Finding the share of As replaced by P that gives AlAs (zinc blende) the wanted maximum zone-centre vibration frequency

Using PBEsol in VASP, I search for the share of As replaced by P at which the maximum zone-centre vibration frequency of AlAs (zinc blende) equals 432.5 cm⁻¹, within 3.0 cm⁻¹. I can only run the calculation at the following settings: 0, 25, 50, 75 and 100 %.

At 75 % the calculation gives 423.1 cm⁻¹. That is too low, and a single run does not tell me which way to go, so I make a second run at 100 %. It gives 434.1 cm⁻¹. That is close enough to the target of 432.5 cm⁻¹, and I stop after two runs. Interpolating between the runs, I would reach exactly 432.5 cm⁻¹ at about 96.4 %.